Exercise: choosing among crystals of three elements by Fermi velocity

Which of these 12 crystals of three elements reaches a Fermi velocity of 3.1 ×10⁵ m/s, within 0.2 ×10⁵ m/s? Candidates are calculated singly with PBEsol in PySCF. Structures: relaxed with r2SCAN before the calculations reported here. The candidates, with their known mean atomic mass:

| candidate | structure | mean atomic mass (u) |
|---|---|---|
| HgCdTe2 | P4/mmm | 142 |
| InCuPd2 | Heusler | 98 |
| VO2F | P4/mmm | 25 |
| SiGeSn2 | R3m | 85 |
| CdSnSe2 | P4/mmm | 97 |
| InAgSe2 | R-3m | 95 |
| CuPd2Ge | Heusler | 87 |
| MnAlFe2 | Heusler | 48 |
| MnAlNi2 | Heusler | 50 |
| HgSnSe2 | P4/mmm | 119 |
| MnAlRu2 | Heusler | 71 |
| AlGaCo2 | Heusler | 54 |

For crystals of three elements, earlier results show that those with a higher mean atomic mass mostly have a higher Fermi velocity, so the choice follows mean atomic mass.

Calculating HgCdTe2 first yields a Fermi velocity of 6.9 ×10⁵ m/s. This is too high, so a crystal with a lower mean atomic mass comes next: CuPd2Ge, with a mean atomic mass of 87 u. It gives 7.3 ×10⁵ m/s. The result for CuPd2Ge moved away from the target, against the rule of thumb, so mean atomic mass is not all that counts. The search goes on. To bring the value down, we choose a lower mean atomic mass. VO2F has 25 u and gives 3.2 ×10⁵ m/s. So VO2F is the crystal sought: 3.2 ×10⁵ m/s, found after three runs.